Goal of this search: a strain normal to the plane of 1.2 % for Zr2SnC (P6_3/mmc), with a tolerance of 0.1 %. The setting varied is biaxial strain in the (0001) plane. Calculations use r2SCAN in VASP. For this search, the available settings are -1.5, -0.75, +0.75 and +1.5 %. Values in between cannot be calculated.

The search begins at +1.5 %, with a result of -1.0 %. Here the result is too low. It is known that a crystal that is stretched in a plane usually gets thinner across it. Following this, we try +0.75 %. It yields -0.5 %. Draw a straight line through the last two results. It hits the target at about -1.80 %. We run the nearest setting, -1.5 %, and get 1.2 %. This is within the tolerance. The search ends.

All runs so far appear in the next table. They are given in the order in which they were made.

```
strain (%)  normal strain (%)
1.5                      -1.0
0.75                     -0.5
-1.5                      1.2
```